Searching crystals of space group P-6m2 for a wanted maximum atomic spin moment

Question: which of the 12 crystals of space group P-6m2 reaches a maximum atomic spin moment of 1.220 μB, within 0.050 μB? It is answered by calculating one candidate at a time with PBE in CP2K. The crystal structures were relaxed beforehand with another method, PBE+D3(BJ).

Given data: the density of states near the Fermi level of every candidate, taken from earlier calculations.

```
candidate  DOS within 0.2 eV of the Fermi level (states/eV per atom)
VMoSe4                                                         0.210
NbFeS4                                                         0.920
VSbAs2I2                                                       0.778
VBi2SbI2                                                       0.778
NbVS4                                                          0.931
VBiTe4                                                         0.537
VMoTe2S2                                                       0.615
TiWTe2S2                                                       0.567
VWTe2S2                                                        0.347
ReSnTe2S2                                                      0.556
RuWO4                                                          0.609
NbVSe2S2                                                       0.701
```

Guide for the choice: in earlier results for crystals of space group P-6m2, the maximum atomic spin moment is mostly smaller where the density of states near the Fermi level is higher.

First comes NbVSe2S2. Its maximum atomic spin moment is 0.961 μB. Below the target: a lower density of states near the Fermi level is needed, and VMoTe2S2, at 0.615 states/eV per atom, gives 0.625 μB. The result for VMoTe2S2 moved away from the target, against the rule of thumb, so density of states near the Fermi level is not all that counts. The search continues. To bring the value up, VBiTe4 is taken next, since its density of states near the Fermi level is lower (0.537 states/eV per atom). The result is 1.230 μB. Here the crystal meets the target of 1.220 μB, and no further candidates need checking.